Choice of strain along [1-100] under uniaxial stress to reach a specified mean nearest-neighbour distance for LiTaO3 (R3c)

The aim is to find the strain along [1-100] under uniaxial stress at which the mean nearest-neighbour distance of LiTaO3 (R3c) reaches 1.9479 Å, to within 0.0004 Å. This is answered with PBEsol calculations in VASP. Runs may be carried out at -1, 0, +1 and +2 %, and at no other settings.

A first calculation at -1 % returns 1.9397 Å. It is known that stretching a crystal usually moves its atoms apart. With the present value too low, the search therefore moves to 0 %, which returns 1.9453 Å.

The last step went the right way but not far enough, so the next run is at +1 %, further on. It gives 1.9467 Å. A straight line through the last two runs reaches the target at about +1.9 %. The nearest available setting is +2 %, which gives 1.9477 Å. This falls within tolerance, so the search is complete after four runs.